Solution: the thickness of a film with (110) faces needed for a given minimum direct gap of CuInS2 (I-42d)

At which thickness of a film with (110) faces does the minimum direct gap of CuInS2 (I-42d) reach 0.638 eV, within 0.030 eV? Calculations with PBE in Quantum ESPRESSO 7.5 answer this. Only the settings 3.9, 5.9, 7.9 and 9.9 Å are available for the runs, so the answer has to be one of these.

The search begins with a run at 3.9 Å, which gives 1.355 eV.

Next comes 7.9 Å, which gives 0.652 eV. It is chosen because the first run, made at the extreme setting, gave a value that was too high, so only settings on the opposite side are left to try. This is within the tolerance of the target, so the search ends here.